Calculations with VASP, using PBEsol, are employed to determine the pressure at which the minimum direct gap of MgAlInO4 (R3m) equals 2.93 eV to within 0.01 eV. Calculations are, however, available only at 0, 1.5, 3, 4.5 and 6 GPa, so the answer must be drawn from these settings alone.

The first run, at 0 GPa, gives 2.78 eV.

At the extreme setting tried first, the value came out too low. This leaves only the settings on one side of it, and of these 3 GPa is the next to be tried, yielding 2.90 eV.

The last step went in the right direction but not far enough, so the next run is at 4.5 GPa, further on. It gives 2.95 eV.

The search ends without success. Settings 3 GPa and 4.5 GPa are adjacent and bracket the target of 2.93 eV, yet both results fall outside the tolerance. Of these, 4.5 GPa comes closest, giving 2.95 eV, and a straight line between the two results would meet the target at roughly 3.9 GPa.